This section follows a search for the biaxial strain in the (001) plane at which the volume per atom of FeNi6Pt (Pmm2) equals 11.31 Å³ within 0.01 Å³, using EAM in LAMMPS. Runs exist for 0, +0.5, +1 and +1.5 % and for no other settings, so the question has to be answered on this grid.

The search begins at 0 %, where the value is 11.12 Å³. As stretching a crystal usually gives it more volume, and the present value is too low, the search moves towards +0.5 %. With this setting we obtain 11.18 Å³. Drawing a straight line through the last two results, we expect the target near +1.58 %. We run the closest available setting, +1.5 %, and obtain 11.31 Å³. This agrees with the target within the tolerance, which concludes the search.